### Controlling the lattice parameter a of SiGeSn2 (R3m) with the pressure: a worked exercise

We want the pressure at which SiGeSn2 (R3m) has a lattice parameter a of 4.2670 Å. A deviation of up to 0.0020 Å is acceptable. The calculations use PBEsol in VASP 6.6.1. Runs are possible only at the settings 0, 0.5, 1 and 1.5 GPa.

At 0 GPa, the calculation gives 4.2787 Å.
The value so far is too high. We know that pressure usually shortens the lattice parameters. This tells us which side to search. The next setting is 1 GPa, and it gives 4.2549 Å.
From the last two points, a straight line predicts the target at roughly 0.49 GPa. We choose 0.5 GPa, which is closest. The result is 4.2664 Å.
That is close enough to 4.2670 Å. No further run is needed.